What biaxial strain in the (11-20) plane puts the mean nearest-neighbour distance of TaNbAg2O6 (R3) at 2.011 Å? Within 0.001 Å is good enough. We try settings one by one with r2SCAN in the unnamed code. Runs are possible at 0, +0.8, +1.6 and +2.4 %. That's the full list.

Start with 0 %. It comes out at 2.023 Å.

Too high at the extreme setting. So we can drop that end and look only the other way. +1.6 % is next. The result is 2.011 Å. Close enough to 2.011 Å. We can stop.